**Search over strain along [001] under uniaxial stress for a set uniaxial stress in ZnPt6Sn (P4/mmm)**

This search looks for the strain along [001] under uniaxial stress giving ZnPt6Sn (P4/mmm) a uniaxial stress of -3.358 GPa, with a tolerance of 0.300 GPa. Each run is a PBE calculation in VASP. Worth bearing in mind that runs are limited to -2.4, -1.2, +1.2 and +2.4 %.

Starting at -1.2 %, the result is -1.752 GPa.

Current result too high. Physically, more stretching needs more tensile stress. That points towards -2.4 %, which returns -3.208 GPa. This meets the target of -3.358 GPa to within the tolerance, and the search ends.